Which of these 11 crystals of four elements has a Debye temperature of 194 K, within 20 K? We calculate the Debye temperature one candidate at a time, using PET-MAD-S 1.6 in UPET 0.3.1. The candidates and their mean nearest-neighbour distance, as found in earlier calculations, are as follows.

| candidate | structure | mean nearest-neighbour distance (Å) |
|---|---|---|
| LiZnPSe4 | I-4 | 2.30 |
| Al2GaBN4 | Fmm2 | 1.74 |
| Zr2CdHgS6 | R32 | 2.50 |
| TaSi4Ge4C | Cm | 2.21 |
| Al6InAs6P | Imm2 | 2.46 |
| MgSnTeSe | P4/mmm | 2.97 |
| Ba2AuClO2 | R-3m | 2.42 |
| Y4P2SeS2 | P-42m | 2.70 |
| ZrHf5CN5 | Cm | 2.26 |
| TaNb2VN4 | Pmm2 | 2.18 |
| AlGaBN3 | P3m1 | 1.73 |

In earlier results for crystals of four elements, mean nearest-neighbour distance and Debye temperature mostly move in opposite directions. A larger mean nearest-neighbour distance points to a lower Debye temperature. The next candidate is picked on that basis. TaNb2VN4 is calculated first and gives 726 K. The result is above target. We move to a larger mean nearest-neighbour distance and pick Y4P2SeS2 (2.70 Å). Result: 181 K. The target was 194 K. This crystal meets it, so the search stops.